The question is which of 13 crystals of space group P-4m2 reaches a volume per atom of 21.6 Å³, within 0.7 Å³. Candidates are calculated one after another using PBE in the unnamed plane-wave code. Candidates with their known mean atomic mass:

```
candidate  mean atomic mass (u)
InReSb2Te                   134
CdGeAs2                      84
Mg3CdSe4                     63
Nb2SnSe                      96
B2BiP                        65
ScSi5                        31
Al3InN4                      31
SiC3                         16
Al5P2                        28
GaAl3N4                      26
Sc2AlP3                      35
Ga3AsP2                      58
Ge7Sn                        78
```

The choice follows earlier results for crystals of space group P-4m2: those with a higher mean atomic mass mostly have a larger volume per atom as well.

The first candidate is Ge7Sn. Its volume per atom comes out as 25.4 Å³.

Since the value is too high, Ga3AsP2 is tried next for its lower mean atomic mass of 58 u. It gives 21.8 Å³.

The search ends here, with this crystal as the answer.